Task: among 11 films with (0001) faces, find one whose ionisation energy is 6.87 eV, within 0.10 eV. The ionisation energy comes from HSE06 calculations in VASP, done one at a time. The structures come from an earlier relaxation with PBE.

For each candidate, the band gap is already known from previous calculations. The table lists these values.

| candidate | crystal structure | film | band gap (eV) |
|---|---|---|---|
| Sn3N4(0001) | P6_3/m | 3.5 Å | 2.2 |
| Li3Bi(0001) | P6_3/mmc | 8.5 Å | 1.4 |
| Ge3Br(0001) | – | 10 Å, H-capped, Br at the surface | 0.6 |
| Ge(0001) | P6_3/mmc | 16.8 Å, H-capped | 0.5 |
| B6P(0001) | R-3m | 7.9 Å | 2.2 |
| ScAl2N3(0001) | P-3m1 | 12.7 Å | 3.6 |
| Cu3AgO2(0001) | R-3m | 9.2 Å | 2.1 |
| Al2O3(0001) | R-3c | 6.6 Å | 6.5 |
| GeO2(0001) | P3_121 | 7.7 Å | 4.2 |
| Ge3N4(0001) | P6_3/m | 4.7 Å | 1.3 |
| MgO(0001) | P6_3/mmc | 8.5 Å | 4.8 |

For films with (0001) faces, earlier results show that the ionisation energy is mostly higher where the band gap is larger. This helps in choosing which candidate to try. The first calculation, for GeO2(0001), gives 9.55 eV. Too high. The search moves to a smaller band gap and takes Ge3N4(0001) (1.3 eV). Its result is 6.82 eV. That matches the target of 6.87 eV, so this is the crystal sought. The search stops here.